The aim is to find the pressure that gives Tl6SbAsO6 (Cm) a band gap of 1.133 eV, to within 0.006 eV. We run calculations with PBE in CP2K to find it. Only the following settings are possible for the runs: 0, 1, 2 and 3 GPa.

We start at 0 GPa. The result is 1.262 eV. The search started at one end of the range, and the result was too high. That leaves only the settings on one side. I chose 2 GPa for the next run. The result was 1.188 eV. We draw a straight line through the last two results. It meets the target at about 3.5 GPa. So we run at 3 GPa, the closest available setting, and get 1.135 eV. So the target of 1.133 eV is met within the tolerance. It took three runs.

The next table shows every run in the order it was done.

```
pressure (GPa)	band gap (eV)
0	1.262
2	1.188
3	1.135
```